Solution: a crystal among crystals of three elements with a set minimum direct gap

The task is to find, among 11 crystals of three elements, one whose minimum direct gap is 1.83 eV to within 0.20 eV. Each candidate is calculated separately with r2SCAN in VASP 6.6.1.

For each candidate the volume per atom is already known from earlier calculations:

| candidate | volume per atom (Å³) |
|---|---|
| YAlO3 (P3m1) | 12.2 |
| Sc2H2C (I-4m2) | 17.2 |
| K2CO3 (P6_3/mmc) | 16.3 |
| Y2Mg3Sb4 (P-43m) | 35.4 |
| Hf3SnO8 (P-43m) | 10.9 |
| Mg5Zn2O7 (Immm) | 9.4 |
| MgBe2N2 (P-3m1) | 7.6 |
| La4NiO8 (Cmmm) | 13.8 |
| Cu7AgO4 (P2/m) | 13.5 |
| Si5SnC6 (Cm) | 11.2 |
| HfPbO3 (P6_3/mmc) | 14.5 |

Earlier results for crystals of three elements show that those with a larger volume per atom mostly have a smaller minimum direct gap. This guides the choice.

For the first candidate, Si5SnC6, the calculation gives 2.91 eV.

Since the value is too high, we choose K2CO3, whose volume per atom is larger, at 16.3 Å³. Its result is 4.11 eV.

For K2CO3, the value went the wrong way, contrary to the rule of thumb. The volume per atom clearly does not decide everything, and we go on. To bring the value down, we pick a crystal whose volume per atom is larger: Y2Mg3Sb4, at 35.4 Å³. The result is 1.75 eV.

Its value matches the target of 1.83 eV within the tolerance, and the search stops after three runs.